### Selecting from crystals that contain oxygen by shear modulus

The aim is to find, among 14 crystals that contain oxygen, a crystal whose shear modulus is 77.5 GPa within 4.0 GPa. Each candidate is calculated in turn with PBE in the unnamed code. Each candidate's volume per atom is known from earlier calculations and appears in the following table.

```
candidate	volume per atom (Å³)
MgSnO3 (R-3)	11.71
SrEu3O4 (Pm-3m)	16.55
AlGaIn2O6 (Pm)	11.60
ScAl2GaO6 (P2_1/c)	10.13
SrCaGe2O6 (P4/mmm)	11.13
YTaO4 (P2_1)	12.16
La4Zr3HfO14 (R-3m)	14.52
GaInCu2O4 (P-6m2)	12.80
Cu4SO (P-43m)	16.36
AlGaO3 (R32)	9.40
Al2O3 (C2/m)	9.66
Ti2CoNiO6 (R3)	10.32
Hf2SiGeO8 (Cmmm)	10.86
CsYWMoO8 (P3m1)	22.62
```

For crystals that contain oxygen, earlier results show that the shear modulus is mostly lower when the volume per atom is larger, so the next candidate is chosen with that in mind. The first candidate is GaInCu2O4, and its shear modulus comes out as 41.7 GPa. Since the value is too low, AlGaO3 follows, with its smaller volume per atom of 9.40 Å³. The result is 111.0 GPa. The last two results, joined by a straight line, suggest a volume per atom of about 11.04 Å³. Among the remaining crystals, SrCaGe2O6 at 11.13 Å³ is closest. It gives 114.8 GPa. Contrary to the rule of thumb, SrCaGe2O6 lands further from the target. Volume per atom alone does not decide the outcome, and the search continues. Since the value is too high, YTaO4 follows, with its larger volume per atom of 12.16 Å³. The result is 80.4 GPa. It is therefore the crystal that was sought, and no further candidates need checking.